## Finding the share of Rh replaced by Cu that sets the linear thermal expansion coefficient at 300 K of Rh (fcc)

The target is a linear thermal expansion coefficient at 300 K of 8.5 ×10⁻⁶/K for Rh (fcc), with a tolerance of 0.3 ×10⁻⁶/K. The share of Rh replaced by Cu is varied, and each setting is calculated with PBEsol in VASP. Only the values 0, 25, 50, 75 and 100 % can be sampled in the calculations.

The search begins at 0 %, which gives 7.7 ×10⁻⁶/K. Run one used the outermost setting, and the value came out too low. The remaining settings are all on one side. The search moved to 50 %. This run gave 10.7 ×10⁻⁶/K. The last two runs, joined by a straight line, point to about 13 %. At 25 %, the nearest available setting, the result is 9.4 ×10⁻⁶/K. The search stops here with no result within the tolerance. The neighbouring settings 0 % and 25 % bracket the target of 8.5 ×10⁻⁶/K. The closer one is 0 %, at 7.7 ×10⁻⁶/K. A linear estimate between them puts the target at about 12 %.